This search concerns Te (diamond). We want the volume per atom at which its pressure is 0.0 GPa, within 0.3 GPa. All runs use LDA in the unnamed code. Pick the setting from this list: 39.448, 41.164, 42.879, 44.594 and 46.309 Å³. Other values cannot be run.

The first run is at 39.448 Å³. It gives 3.3 GPa.

So far the result is too high. We use a known fact here: a smaller volume means a higher pressure. This points to 42.879 Å³, which gives 0.0 GPa.

The result is within the tolerance. The search is done.